### Finding the pressure that gives ZrHf3O8 (R-3m) a chosen band gap

Target: a band gap of 4.27 eV for ZrHf3O8 (R-3m), within 0.01 eV. The setting to vary is the pressure. All runs use LAK in VASP 6.6.1. The crystal structures were relaxed beforehand with r2SCAN. Only 0, 5, 10 and 15 GPa can be used. Other settings are not available for runs.

First run: at 0 GPa, the value is 4.20 eV.

The first run used the setting at one end of the range. Its value was too low. Only settings on one side remain. The next run uses 5 GPa. It gives 4.27 eV.

The result meets the target of 4.27 eV within the tolerance. The search stops after two runs.